## Density of Si6GeC5 (Cm) as a function of pressure

Question: at which pressure does the density of Si6GeC5 (Cm) reach 3.636 g/cm³, within 0.010 g/cm³? We answer this with PBE calculations in GPAW 26.7.0. The list of possible settings is fixed: 0, 4, 8 and 12 GPa. Runs at other settings are not possible.

The first run, at 0 GPa, gives 3.474 g/cm³.

So far the result is too low. From physics, pressure raises the density. The next setting is chosen on the side this points to. 8 GPa gives 3.630 g/cm³.

This matches 3.636 g/cm³ within the tolerance. No further runs are needed.